We want to find the biaxial strain in the (111) plane at which the volume per atom of Ge (diamond) reaches 23.4 Å³, within 0.1 Å³. We answer this with calculations using PBE in GPAW. Only the following settings are possible for the runs: -1.6, -0.8, 0, +0.8 and +1.6 %.

We begin with a run at +1.6 %. It gives 24.6 Å³. The value so far is too high. We know that stretching a crystal usually gives it more volume. So the next run used +0.8 %. It gave 24.3 Å³. The last two runs give a linear estimate of about -1.60 %. The nearest available setting is -1.6 %. It gives 23.4 Å³. This is within the tolerance of the target, so the search ends.